### Using the pressure to reach a given Young's modulus for LiGa2Ir (Heusler)

We look for the pressure that brings the Young's modulus of LiGa2Ir (Heusler) to 137.7 GPa, with a tolerance of 0.9 GPa, using PBEsol calculations in VASP. Calculations are possible at 0, 3, 6, 9 and 12 GPa, but not at any setting in between.

We start at 0 GPa, which gives 118.5 GPa.
At the extreme setting the value is too low. With no setting further out to try, the search has to continue on the opposite side, and 3 GPa is the next candidate. Its result is 124.0 GPa.
The direction was right but the step too short, so we continue to 6 GPa, which gives 128.8 GPa.
From a straight line through the two most recent points, the target lies near 11.6 GPa. At 12 GPa, the nearest available setting, the result is 137.4 GPa.
This result is close enough to the target, so no further runs are needed.